For RbBr (rock salt), we need the thickness of a film with (001) faces at which its band gap comes to 4.09 eV within 0.01 eV. We find it with LDA (VWN) runs in FLEUR. Before these calculations, the crystal structures were relaxed with PBEsol. Runs can only be done at 6.8, 10.2, 13.6 and 17 Å.

A first run at 13.6 Å returns 4.05 eV.

The value is below the target. With only one point, the direction is unclear, so we try 10.2 Å and get 4.09 eV. The target of 4.09 eV is thus met within the tolerance after two runs.